Among 11 crystals that contain phosphorus, one with a maximum zone-centre phonon frequency without LO shift of 423.31 cm⁻¹ ± 8.00 cm⁻¹ is to be found. r2SCAN calculations in the unnamed code are made for one candidate at a time. The bulk modulus of each candidate, known from earlier calculations, is listed in the table below.

```
candidate  structure  bulk modulus (GPa)
B2PN            P3m1              224.21
In3AsPN         P3m1               73.77
Al5AsP4          I-4               87.50
AlInAsP         Pmm2               72.53
TaWMoP3         P3m1              229.10
In4SbP3          R3m               59.07
In4SbAsP2         Cm               57.12
GaAlP2         P-4m2               89.15
CuSi2P3         Imm2              105.52
Al4SbAsP2         Pm               75.05
MoP        NiAs type              226.25
```

Earlier results for crystals that contain phosphorus show that those with a higher bulk modulus mostly have a higher maximum zone-centre phonon frequency without LO shift. This was used to guide the choice of candidates.

For B2PN, the first candidate, a maximum zone-centre phonon frequency without LO shift of 967.81 cm⁻¹ is calculated. Since the value is too high, a lower bulk modulus is looked for. In4SbAsP2 (57.12 GPa) is chosen and gives 306.70 cm⁻¹. The linear estimate from the last two results is a bulk modulus of about 86.59 GPa. The remaining candidate nearest to that is Al5AsP4, at 87.50 GPa, and it gave 435.33 cm⁻¹. The value lies above the target, and a candidate with a lower bulk modulus is taken: Al4SbAsP2 (75.05 GPa), which gives 421.37 cm⁻¹. Since the result lies within the tolerance of the target, the search among the crystals is ended here, after four runs.